**Searching point defects in crystals that contain platinum for a wanted value of change in volume per atom**

Out of 9 point defects in crystals that contain platinum, the aim was to find one with a change in volume per atom of -1.839 %, allowing 0.200 %. Candidates were calculated one after another with r2SCAN+D3(BJ) in VASP 6.6.1. The distance to the site's neighbours of each candidate was already known from earlier calculations and is listed below.

```json
[
  {"candidate": "Hf2PtS6", "crystal structure": "P-3m1", "defect": "I-doped, cell of 36 atoms", "mean distance to neighbours (Å)": 2.921},
  {"candidate": "Pt5Te2Se8", "crystal structure": "P3m1", "defect": "Sb-doped, cell of 45 atoms", "mean distance to neighbours (Å)": 2.641},
  {"candidate": "PtSe2", "crystal structure": "CdI2 type", "defect": "Rh-doped, cell of 27 atoms", "mean distance to neighbours (Å)": 2.483},
  {"candidate": "Pt3TeSe4S", "crystal structure": "Cm", "defect": "Br-doped, cell of 27 atoms", "mean distance to neighbours (Å)": 2.705},
  {"candidate": "ZrPt2Se6", "crystal structure": "P-3m1", "defect": "Hf-doped, cell of 36 atoms", "mean distance to neighbours (Å)": 2.658},
  {"candidate": "ZrTiPt2Te8", "crystal structure": "P2/m", "defect": "6.25% Bi", "mean distance to neighbours (Å)": 2.773},
  {"candidate": "PtTe2", "crystal structure": "CdI2 type", "defect": "As-doped, cell of 27 atoms", "mean distance to neighbours (Å)": 2.572},
  {"candidate": "Pt2TeSe3", "crystal structure": "P3m1", "defect": "8.33% I", "mean distance to neighbours (Å)": 2.743},
  {"candidate": "HfPtSe2S2", "crystal structure": "Pm", "defect": "Br-doped, cell of 24 atoms", "mean distance to neighbours (Å)": 2.846}
]
```

Among point defects in crystals that contain platinum, earlier results showed that the change in volume per atom was mostly larger where the distance to the site's neighbours was larger. The search followed this trend. A first run was made for Br-doped Pt3TeSe4S, giving 0.938 %. Since the last result was too high, a candidate with a smaller distance to the site's neighbours was taken. For Rh-doped PtSe2 (2.483 Å), -2.281 % was obtained. According to a straight line through the two latest points, the target corresponded to a distance to the site's neighbours near 2.513 Å. We chose As-doped PtTe2, whose distance to the site's neighbours of 2.572 Å came closest, and obtained -1.550 %. The search was closed after three runs. Based on what had been computed and on the rule that steered the choice of candidates, a distance to the site's neighbours between 2.483 Å and 2.572 Å was expected for the wanted crystal. No untried candidate fell between those bounds. The result nearest to the goal was -1.550 %, obtained for As-doped PtTe2.